At which biaxial strain in the (001) plane does the lattice thermal conductivity at 300 K of GaP (zinc blende) reach 116.59 W/(m K), within 0.50 W/(m K)? This is determined by calculations with PET-OMat-S+D3(BJ) in UPET. No settings other than -0.75, 0, +0.75 and +1.5 % were considered in the calculations.

First, a run at +0.75 % is performed, giving 109.94 W/(m K). This is too low, and the direction cannot be told from one run, so a second run is made at +1.5 %, giving 105.32 W/(m K).

The last two runs, joined by a straight line, place the target at about −0.33 %. At 0 %, the nearest setting available, 111.31 W/(m K) is obtained. A linear estimate through the last two results gives about −1.32 %. The closest available setting, −0.75 %, is used next and yields 116.26 W/(m K). The target 116.59 W/(m K) is thereby reached within the tolerance, and no further runs were made.

The runs are summarized in the following table in the order in which they were made.

\begin{tabular}{lr}
\hline
strain (\%) & lattice thermal conductivity at 300 K (W/(m K)) \\
\hline
0.75 & 109.94 \\
1.5 & 105.32 \\
0 & 111.31 \\
-0.75 & 116.26 \\
\hline
\end{tabular}